We now seek, among 11 crystals that contain silicon, a crystal with a volume per atom of 11.4 Å³, allowing 0.3 Å³. The volume per atom is obtained with BLYP in SIESTA for one candidate after another. For every candidate the mean atomic mass is already known, and the table below lists it.

```
candidate	structure	mean atomic mass (u)
NiSi	CsCl type	43.4
TiSiO4	Cmmm	23.3
SrHfSi3O9	P-6c2	35.3
Si3N4	P6_3/m	20.0
Si3N4	I-43d	20.0
Si5C3	P-43m	22.1
MgZn3Si4N8	P1	27.8
NiSi	zinc blende	43.4
ScTaPd2Si2	R3m	82.5
MgSiN2	R3m	20.1
MgSiN2	Pna2_1	20.1
```

Earlier results for crystals that contain silicon show that those with a higher mean atomic mass mostly have a larger volume per atom. This guides the choice of the next candidate.

1. The search starts with SrHfSi3O9. Its volume per atom is 14.3 Å³.
2. Since the value is too high, the next candidate is Si3N4 (P6_3/m), with a lower mean atomic mass of 20.0 u. Its result is 11.0 Å³.
3. A straight line through the last two points meets the target at a mean atomic mass of about 21.9 u. The nearest candidate left, Si5C3 with 22.1 u, gives 13.4 Å³.
4. This is too high, so the next candidate should have a lower mean atomic mass: MgSiN2 (R3m), with a mean atomic mass of 20.1 u. It gives 11.5 Å³.

With this, the crystal that matches the target of 11.4 Å³ has been found.